Of 9 films with (110) faces that contain chlorine, we looked for one with an electron affinity of 4.406 eV to within 0.090 eV, calculating the electron affinity with PBEsol in Quantum ESPRESSO for one candidate at a time. The band gap of each candidate was known from earlier calculations:

```
candidate	crystal structure	film	band gap (eV)
Cs5I2Cl3(110)	–	14 Å, I at the surface	3.32
CsCl(110)	rock salt	9.7 Å	4.36
Cs2TiBr2Cl4(110)	Imm2	18.0 Å	1.71
Rb2ICl(110)	P4/mmm	11.7 Å	3.59
Cu5I2Cl3(110)	–	9 Å, I at the surface	0.81
NaCl(110)	rock salt	9.9 Å	4.31
Mg3ClF5(110)	–	10 Å, Cl at the surface	2.76
Na3Li3I2Cl4(110)	P2/m	3.5 Å	3.79
CuCl(110)	zinc blende	5.6 Å	1.44
```

In earlier results for films with (110) faces that contain chlorine, the electron affinity was mostly smaller when the band gap was larger. The candidates were chosen with this in mind.

We started with NaCl(110), which gave 1.891 eV. This was too low, so the next candidate had a smaller band gap: Cs2TiBr2Cl4(110), at 1.71 eV. It gave 4.379 eV. With this result the crystal was identified, and the search was complete.